The aim is to find, among 8 films that contain titanium, a crystal whose electron affinity equals 3.811 eV to within 0.100 eV. Candidates are evaluated successively by r2SCAN calculations with the unnamed plane-wave code.

Previously calculated values of the band gap are available for all candidates and are reported in the table that follows.

```json
[
  {"candidate": "TiGeO4(010)", "crystal structure": "Cmmm", "film": "6.4 Å", "band gap (eV)": 2.249},
  {"candidate": "Sr2ZrTiO6(100)", "crystal structure": "I4/m", "film": "8.5 Å", "band gap (eV)": 3.360},
  {"candidate": "Ti2GeSnO8(010)", "crystal structure": "Immm", "film": "9.8 Å", "band gap (eV)": 1.496},
  {"candidate": "Sr2TiO4(100)", "crystal structure": "I4/mmm", "film": "9.7 Å", "band gap (eV)": 2.174},
  {"candidate": "Ti2Pt2SiGe(11-20)", "crystal structure": "R3m", "film": "8.3 Å", "band gap (eV)": 0.163},
  {"candidate": "SrTiO3(100)", "crystal structure": "I4/mcm", "film": "8.3 Å", "band gap (eV)": 2.832},
  {"candidate": "Ti3Pb2O8(110)", "crystal structure": "C2/m", "film": "10.6 Å", "band gap (eV)": 2.753},
  {"candidate": "ZrTi3O8(100)", "crystal structure": "Cmmm", "film": "9.7 Å", "band gap (eV)": 1.911}
]
```

The choice of the next candidate is informed by earlier results for films that contain titanium, in which the electron affinity tends to be smaller where the band gap is larger.

1. We begin with Ti2GeSnO8(010), for which the electron affinity comes out as 6.268 eV.
2. With the result too high, Ti3Pb2O8(110) is selected for its larger band gap (2.753 eV). Its calculated value is 2.952 eV.
3. The linear estimate based on the preceding two results gives a band gap of roughly 2.427 eV. We therefore calculate TiGeO4(010) (2.249 eV), the closest remaining candidate, and obtain 5.960 eV.

The search ends without a crystal meeting the target of 3.811 eV. Given the computed values and the selection rule, a suitable crystal should have a band gap in the range 2.249 eV to 2.753 eV, yet no untried candidate lies in that range. The nearest value, 2.952 eV, was obtained for Ti3Pb2O8(110).